Setting the pressure so that AlB2N3 (Cmc2_1) has the required volume per atom

Find the pressure that brings the volume per atom of AlB2N3 (Cmc2_1) to 7.125 Å³ within 0.020 Å³. Calculations use optB88-vdW in VASP. The runs are restricted to 0, 4, 8, 12 and 16 GPa, and no other settings are available.

The first run, at 0 GPa, gives 7.318 Å³.

The value so far is too high. Since pressure lowers the volume per atom, the next setting to try is 8 GPa, which gives 7.120 Å³.

This is within the tolerance of the target, so the search ends here.

Exactly 7.125 Å³ corresponds, by interpolation, to about 7.80 GPa.